Among 10 crystals that contain indium, one with an effective hole mass of 1.3 mₑ, within 0.1 mₑ, is sought. Each candidate gets its own TPSS calculation in VASP. Structures were relaxed beforehand with PBE.

Band gap of each candidate, from earlier calculations:

| candidate | structure | band gap (eV) |
|---|---|---|
| Sc2InN3 | P-3m1 | 1.080 |
| CsInSO | Pmm2 | 0.552 |
| AlIn3As2P2 | R3m | 0.472 |
| AlGaIn2N4 | Cm | 0.660 |
| AlGaInAs3 | Imm2 | 0.437 |
| La2InBiO6 | P-6m2 | 1.393 |
| AlGa2InP4 | Cm | 1.542 |
| ScGaIn2O6 | R3 | 2.333 |
| ScAl2InN4 | Aem2 | 2.195 |
| AlGa2InAs4 | Cm | 0.385 |

Among crystals that contain indium, a larger band gap has mostly gone with a larger effective hole mass in earlier results, so that guides which candidate to try. The search begins with AlGa2InP4, whose effective hole mass is 0.2 mₑ. To raise the result, the next crystal has a larger band gap: ScGaIn2O6, at 2.333 eV. Its calculation gives 2.0 mₑ. Linear estimate from the last two results: a band gap of about 2.025 eV. Next is ScAl2InN4 (2.195 eV), the closest left, with 1.2 mₑ. The search ends here, with this crystal as the answer.